Which of 11 crystals of three elements has an effective hole mass of 1.7 mₑ, give or take 0.1 mₑ? To answer this, we calculate the effective hole mass of one candidate after another, using mBJ in VASP 6.6.1. All calculations start from structures that were relaxed with PBE in a previous step.

For every candidate the minimum direct gap is known from earlier calculations, and the table below summarises these values.

```
candidate  structure  minimum direct gap (eV)
TaNbN2          Imm2                      0.9
Al3InP4          R3m                      2.6
YAgO2           R-3m                      3.6
LaBO3         P2_1/m                      4.3
Al3InO6           Cm                      5.1
K2CuSb          Cmcm                      1.9
Sc3InN4        Pm-3m                      1.7
SnC2O6          C222                      3.8
HfSi3C4         P3m1                      1.6
NaLiSe2     P6_3/mmc                      1.2
Al4As3P        I-42m                      2.2
```

Since earlier results for crystals of three elements show that those with a larger minimum direct gap mostly have a larger effective hole mass, we let the minimum direct gap guide our choice. The calculation for Sc3InN4, our first candidate, yields 0.6 mₑ. Too low. A crystal with a larger minimum direct gap should bring us closer, so we try Al3InP4 with 2.6 eV, which gives 0.4 mₑ. The result for Al3InP4 moved away from the target, against the rule of thumb, so the minimum direct gap is not all that counts. We continue the search. Because the value is below the target, we look for a larger minimum direct gap and take LaBO3 (4.3 eV). Its result is 1.7 mₑ. With this result the search is over, because this crystal is the one being sought.